Target: band gap of 0.96 eV (tolerance 0.04 eV). Candidates: 12 crystals that contain tellurium. Method: LDA, GPAW, one candidate per run.

Each candidate is listed with its known mean atomic mass.

| candidate | mean atomic mass (u) |
|---|---|
| Cs2TeCl6 (Fm-3m) | 67.3 |
| GeSb2Te3Se (Imm2) | 111.1 |
| Zn5CdHg2Te8 (Pm) | 116.3 |
| TlSbTe2 (R-3m) | 145.3 |
| NbAg3Te3S (R3m) | 103.9 |
| AlSiTe (R-3m) | 60.9 |
| In2TeS (Ama2) | 97.3 |
| WTeS (P6_3mc) | 114.5 |
| GeBiSbTe4 (I-4m2) | 130.5 |
| KScTe2 (R-3m) | 84.8 |
| Hg6Te2SeS3 (P3m1) | 136.2 |
| Sb2Te2Se (R-3m) | 115.5 |

Trend used for selection, valid for crystals that contain tellurium: a higher mean atomic mass usually goes with a smaller band gap, according to earlier results.

The search starts with GeBiSbTe4, which gives 0.00 eV. This is too low, so a crystal with a lower mean atomic mass is next: In2TeS, with 97.3 u. It gives 0.00 eV. The result falls short of the target. The next choice, Cs2TeCl6, has a lower mean atomic mass of 67.3 u and gives 2.29 eV. Fitting a straight line to the last two points gives a mean atomic mass of about 84.7 u. KScTe2, at 84.8 u, is the nearest match left. It yields 0.53 eV. The search ended without a match. Based on the results so far and the rule that guided the search, the wanted crystal should have a mean atomic mass between 67.3 u and 84.8 u. None of the untried candidates lies in that range. The closest result was that of KScTe2, at 0.53 eV.